### Searching indium-doped crystals for a given maximum gap near the Fermi level

Using r2SCAN in VASP 6.6.1, I calculate the maximum gap near the Fermi level of 10 indium-doped crystals one by one until one comes to 3.8 eV, within 0.1 eV.

From earlier calculations I already know the distance to the site's neighbours of every candidate:

<table>
<tr><th>candidate</th><th>crystal structure</th><th>defect</th><th>mean distance to neighbours (Å)</th></tr>
<tr><td>SnPb4Te5</td><td>R-3m</td><td>In-doped, cell of 30 atoms</td><td>3.21</td></tr>
<tr><td>Al5B2As5P2</td><td>R3m</td><td>In-doped, cell of 42 atoms</td><td>2.55</td></tr>
<tr><td>CuBC4N4</td><td>P-43m</td><td>In-doped, cell of 40 atoms</td><td>2.07</td></tr>
<tr><td>Li2CdGeSe4</td><td>I-42m</td><td>In-doped, cell of 40 atoms</td><td>2.65</td></tr>
<tr><td>SrCd2As2</td><td>P-3m1</td><td>In-doped, cell of 30 atoms</td><td>2.76</td></tr>
<tr><td>ZnSiO3</td><td>R-3</td><td>In-doped, cell of 40 atoms</td><td>2.11</td></tr>
<tr><td>NaLiGeTeO6</td><td>R3</td><td>In-doped, cell of 40 atoms</td><td>2.14</td></tr>
<tr><td>ZrHfO4</td><td>Pban</td><td>In-doped, cell of 24 atoms</td><td>2.11</td></tr>
<tr><td>WSnO5</td><td>C2</td><td>In-doped, cell of 28 atoms</td><td>2.15</td></tr>
<tr><td>SiGe3O8</td><td>C2</td><td>In-doped, cell of 24 atoms</td><td>2.04</td></tr>
</table>

Earlier results for indium-doped crystals show that those with a larger distance to the site's neighbours mostly have a smaller maximum gap near the Fermi level. I use this to choose the next candidate.

1. The first candidate is In-doped Li2CdGeSe4, and its maximum gap near the Fermi level comes out as 1.6 eV.
2. The result is below the target. I therefore choose In-doped ZnSiO3, with a smaller distance to the site's neighbours of 2.11 Å, and get 3.9 eV.

That fits 3.8 eV within the tolerance, and the search ends after two runs.